Among 10 sheets that contain zirconium, the search is for a crystal with a work function of 4.7 eV, within 0.1 eV, and the candidates are taken one by one and calculated with LDA using CP2K. The mean nearest-neighbour distance of each candidate, known from earlier calculations, is listed in the following table.

\begin{tabular}{lrr}
\hline
candidate & form & mean nearest-neighbour distance (Å) \\
\hline
Zr2Ti2TeSe7 & single layer & 2.57 \\
ZrTiSe4 & 2 layers & 2.55 \\
ZrTiSn2S8 & single layer & 2.44 \\
ZrTiTe4 & single layer & 2.77 \\
ZrTiSb2Br2 & single layer & 2.67 \\
Zr2Se3S & single layer & 2.59 \\
ZrCl & 2 layers & 2.58 \\
ZrTiSn2Te8 & single layer & 2.80 \\
ZrTeSe & 2 layers & 2.72 \\
ZrTe2 & 3 layers & 2.86 \\
\hline
\end{tabular}

The choice of candidates is guided by earlier results for sheets that contain zirconium, in which the work function is mostly smaller where the mean nearest-neighbour distance is larger. The search begins with ZrCl, whose work function comes out as 4.1 eV. This falls short of the target, and the search therefore turns to a crystal with a smaller mean nearest-neighbour distance, namely ZrTiSn2S8 (2.44 Å). Its result is 6.5 eV. A linear estimate from the two latest results gives a mean nearest-neighbour distance of about 2.54 Å for the target, and ZrTiSe4, which at 2.55 Å comes nearest among the remaining crystals, gives 5.5 eV. Because the value exceeds the target, Zr2Ti2TeSe7 is tried next, since its mean nearest-neighbour distance of 2.57 Å is larger. It returns 5.4 eV. Across the four runs carried out, no crystal met the requirement. The guiding rule and the values already obtained indicate that the desired mean nearest-neighbour distance should lie between 2.57 Å and 2.58 Å, and because none of the untried candidates falls inside these bounds, the search was brought to an end. The nearest value was found for ZrCl, namely 4.1 eV.